**Finding the thickness of a film with (010) faces that gives NaAgH2F4 (C2/m) a chosen band gap**

Using PBEsol in Quantum ESPRESSO, we look for the thickness of a film with (010) faces at which NaAgH2F4 (C2/m) has a band gap of 2.81 eV, give or take 0.03 eV. Only the settings 3.5, 5.3, 7 and 8.8 Å can be used for runs.

At 3.5 Å, the first calculation gives 3.23 eV.
With the first result too high and the first setting already at the edge of the range, there is only one direction left to search. Running 5.3 Å next gives 2.88 eV.
Still short of the target after a step in the right direction, we go on to 8.8 Å. The result is 2.70 eV.
The runs at 5.3 Å and 8.8 Å fall on either side of the target. At 7 Å, which lies between them, the result is 2.80 eV.
This meets the target within the tolerance, and the search is complete after four runs.